Calculations with PBEsol, done in Elk, are used to find the biaxial strain in the (111) plane at which the Fermi velocity of ScS (rock salt) comes to 7.03 ×10⁵ m/s, within a tolerance of 0.02 ×10⁵ m/s. Structural relaxation was done beforehand, with PBE. For reference, the available settings are 0, +1.5, +3 and +4.5 %, and no others.

We begin at 0 %, which gives 7.17 ×10⁵ m/s. A value above the target at the outermost setting leaves settings on one side only. The next, +1.5 %, yields 7.02 ×10⁵ m/s. The value is now close enough to 7.03 ×10⁵ m/s, and the search ends after two runs.